For AlB2SbP2 (P3m1), I determine with PBEsol calculations in VASP the share of P replaced by As at which the lattice parameter a comes to 6.393 Å within 0.009 Å. Only the settings 0, 25, 50, 75 and 100 % could be computed, so the answer has to be chosen from among them.

I start at 0 % and obtain 6.211 Å. I began at an extreme of the setting range and obtained a value below the target. That left settings on one side only, and I continued with 25 %, which yielded 6.261 Å. The last two runs, joined by a straight line, put the target at roughly 91 %. At 100 %, the nearest available setting, I find 6.392 Å. This is close enough to 6.393 Å to meet the tolerance, and I stopped there.

For completeness, I list every run in the sequence in which it was carried out.

| share replaced (%) | a (Å) |
|---|---|
| 0 | 6.211 |
| 25 | 6.261 |
| 100 | 6.392 |